Which of 13 crystals that contain yttrium has a bulk modulus of 76.81 GPa, within 4.00 GPa? The bulk modulus is calculated for one candidate at a time with PBEsol in the unnamed code. Earlier calculations give the volume per atom for every candidate, as the following table shows.

\begin{tabular}{lr}
\hline
candidate & volume per atom (Å³) \\
\hline
Y2AlN3 (P6\_3mc) & 15.3 \\
YBiO4 (C2/c) & 13.0 \\
YGaCO (P6\_3mc) & 13.5 \\
Ba2YNbO6 (P4/mmm) & 15.0 \\
YZn2 (cubic Laves) & 18.3 \\
Y3Sc2GaN6 (C2/m) & 12.6 \\
Y2ScBN4 (Cm) & 15.4 \\
YNbN2 (P6\_3/mmc) & 11.9 \\
YAlIn2O6 (R3) & 11.8 \\
Lu5Y2GaN8 (P4/mmm) & 13.0 \\
YCdPd (P-62m) & 20.9 \\
YCdGe (P6\_3/mmc) & 21.4 \\
Y6AlInN8 (C2/m) & 13.3 \\
\hline
\end{tabular}

Earlier results for crystals that contain yttrium show that those with a larger volume per atom mostly have a lower bulk modulus. This guides the choice of the next candidate.

Candidate 1 is Ba2YNbO6, giving 138.67 GPa. The value is too high, so the search turns to a larger volume per atom: YZn2, at 18.3 Å³, gives 77.75 GPa. The result for YZn2, 77.75 GPa, meets the target, and the search ends there after two runs.